### Finding a target ionisation energy among films with (110) faces that contain chlorine

We search 11 films with (110) faces that contain chlorine for an ionisation energy of 6.251 eV, within 0.090 eV, running r2SCAN in VASP 6.6.1 on a single candidate at each step. The following table lists the mean nearest-neighbour distance for each candidate, taken from earlier calculations.

| candidate | crystal structure | film | mean nearest-neighbour distance (Å) |
|---|---|---|---|
| Cs2NaInCl6(110) | Fm-3m | 11.1 Å | 2.752 |
| CsTlICl(110) | P4mm | 10.3 Å | 3.184 |
| Na3BrCl2(110) | I4/mmm | 8.6 Å | 2.787 |
| Rb2ICl(110) | P4/mmm | 8.8 Å | 3.472 |
| CsCl(110) | CsCl type | 11.2 Å | 3.542 |
| Cs2SnCl6(110) | Fm-3m | 7.3 Å | 2.697 |
| KCl(110) | rock salt | 13.3 Å | 3.091 |
| CaBrCl(110) | P2/m | 14.2 Å | 2.754 |
| SrCl2(110) | fluorite | 7.3 Å | 2.959 |
| LiCl(110) | rock salt | 3.6 Å | 2.293 |
| SrCaPCl(110) | P4/mmm | 6.1 Å | 2.879 |

Among films with (110) faces that contain chlorine, a larger mean nearest-neighbour distance mostly goes with a lower ionisation energy, according to earlier results. The search uses this to choose among the candidates.

First, we calculate CsCl(110) and obtain 5.669 eV.

To bring the result up toward the target, we choose a smaller mean nearest-neighbour distance: Rb2ICl(110) with 3.472 Å, giving 5.484 eV.

With Rb2ICl(110), the result moves the wrong way despite the rule of thumb. Other factors besides the mean nearest-neighbour distance matter, and the search goes on. To bring the result up toward the target, we choose a smaller mean nearest-neighbour distance: KCl(110) with 3.091 Å, giving 6.071 eV.

We next calculate SrCl2(110), whose mean nearest-neighbour distance of 2.959 Å lies nearest to the estimate of about 2.974 Å from a straight line through the last two results. It gives 6.257 eV.

With this result, the crystal matches the target, and the search finishes.